### Screening crystals that contain fluorine for a target mean nearest-neighbour distance

To find a mean nearest-neighbour distance of 2.870 Å, within 0.030 Å, among 10 crystals that contain fluorine, we calculate the mean nearest-neighbour distance of single candidates in turn, with PET-MAD-S 1.6 in UPET 0.3.1.

For every candidate the mean atomic mass is known beforehand, and we list it below.

```
candidate  structure  mean atomic mass (u)
BaGaCuF6        P312                  42.7
LaTeF         P4/nmm                  95.2
BaSrCl2F2       Imma                  55.6
KAlF4          I-4m2                  23.7
CaLiGaF6       P-31c                  25.6
RbMg2TlF6     P4/mmm                  45.2
Sr3PbF8         Cmmm                  51.8
ScInAu2F6      Fm-3m                  66.8
Na4HF3         Pm-3m                  18.7
KNa2BiF6       Fm-3m                  40.8
```

Among crystals that contain fluorine, a higher mean atomic mass has mostly gone together with a larger mean nearest-neighbour distance in earlier results, and this guides our choice. The search opens with KAlF4. Its mean nearest-neighbour distance is 1.868 Å. The result is below the target. We therefore try LaTeF, with a higher mean atomic mass of 95.2 u, and obtain 2.854 Å. This is the crystal we were looking for, and the search ends here after two runs.